### Searching films that contain oxygen for a given band gap

Target: a band gap of 4.2 eV, within 0.2 eV. Candidates: 13 films that contain oxygen. Each is calculated in turn with PBEsol, using VASP.

The mean nearest-neighbour distance of each candidate is known from earlier calculations and listed below.

```
candidate       crystal structure                     film  mean nearest-neighbour distance (Å)
ZrSiO4(110)              I4_1/amd                    9.4 Å                                 1.72
BeO(001)                 P4_2/mnm                    9.4 Å                                 1.59
RuWO4(100)                   Cmmm                   13.5 Å                                 1.92
Li4WO4(101)                  I4/m                    5.8 Å                                 1.90
MgPbO2(100)                P4/nmm                    6.0 Å                                 2.12
Ti2N2O(110)                Cmc2_1                    5.1 Å                                 1.80
Mg3Cu2O5(001)                   –  10 Å, Cu at the surface                                 2.10
LaLuCO(11-20)                 R3m                    3.6 Å                                 2.17
Sc2O3(11-20)                  R-3                    5.4 Å                                 2.01
TaAlO4(010)                  Pbcn                   11.3 Å                                 1.84
SrCaTi2O6(100)              I-42m                    8.1 Å                                 1.98
TaNO(001)                  P2_1/c                    5.1 Å                                 1.94
LiInO2(110)              I4_1/amd                    9.2 Å                                 2.01
```

Guide: among films that contain oxygen, earlier results link a larger mean nearest-neighbour distance with a smaller band gap in most cases.

Starting with Ti2N2O(110), the calculation gives 2.3 eV. Too low, so next a crystal with a smaller mean nearest-neighbour distance: BeO(001), at 1.59 Å. It gives 5.4 eV. Drawing a straight line through the last two results gives a mean nearest-neighbour distance of about 1.67 Å. The closest remaining crystal is ZrSiO4(110), at 1.72 Å, with 4.3 eV. The search is over: this is the crystal sought. Total: three runs.